Finding a crystal with a given energy above the bulk among sheets that contain antimony

Goal: an energy above the bulk of 0.17 J/m² (tolerance 0.01 J/m²) among 11 sheets that contain antimony. Method: LDA in VASP, one candidate per run.

From earlier calculations I already have the mean nearest-neighbour distance for every candidate, as shown in the following table.

| candidate | form | mean nearest-neighbour distance (Å) |
|---|---|---|
| SnSb2Te4 | 2 layers | 3.0299 |
| BiSbTe2Se | 3 layers | 2.9943 |
| BiSbSe3 | single layer | 2.8306 |
| Sb2TeSeS | 3 layers | 2.8075 |
| GeSb2Te4 | single layer | 2.9368 |
| Sb2S3 | 2 layers | 2.4985 |
| GeSb2Te3Se | single layer | 2.8806 |
| SnBiSbS4 | 2 layers | 2.7453 |
| Sb2IBrO2 | single layer | 2.5485 |
| Sb2Te3 | 2 layers | 3.0080 |
| BiSbS3 | 2 layers | 2.7170 |

For sheets that contain antimony, earlier results show that a larger mean nearest-neighbour distance mostly goes with a higher energy above the bulk, and I choose the next candidate on that basis.

I began with BiSbTe2Se, whose energy above the bulk I calculated as 0.30 J/m².

The result is above the target. Next came SnBiSbS4, with a smaller mean nearest-neighbour distance of 2.7453 Å, which gave 0.21 J/m².

To bring the value down, I picked BiSbS3, with a smaller mean nearest-neighbour distance (2.7170 Å), and got 0.22 J/m².

Against the rule of thumb, BiSbS3 moved away from the target. Since the mean nearest-neighbour distance does not decide everything, I carried on. Since the value exceeds the target, I took Sb2IBrO2, whose mean nearest-neighbour distance is smaller at 2.5485 Å. The result was 0.17 J/m².

This crystal is the one I was looking for.